The question was at which share of Sb replaced by As the lattice parameter c of Ga2In4Sb3P3 (Cm) reaches 12.327 Å, to within 0.020 Å. I've tried to answer it with MACE-MPA-0 calculations in MACE. The set-up only allows runs at 0, 33.3, 66.7 and 100 %, so I can't check any intermediate values.

Starting at 0 %, I obtained 12.417 Å.

The first run used a setting at one end of the range, and its result was too high. That leaves only the settings on one side, so I tried 33.3 % next, which gave 12.324 Å.

That falls within the tolerance, so no further runs were needed.